We want the band gap of SiO2 (P3_221) at 5.89 eV, within 0.01 eV, and need the isotropic strain that gets us there. Method: PBEsol, program: the unnamed code. The available settings are limited to -3, -2.25, -1.5, -0.75 and 0 %, and the answer must be sought among these.

The first run, at 0 %, gives 5.72 eV.
Since the first run already used an extreme setting and its value was too low, the search can only move one way. −1.5 % is next and gives 5.83 eV.
A straight line through the last two runs hits the target at about −2.32 %. The nearest available setting is −2.25 %, which gives 5.89 eV.
That matches 5.89 eV within the tolerance. Search finished.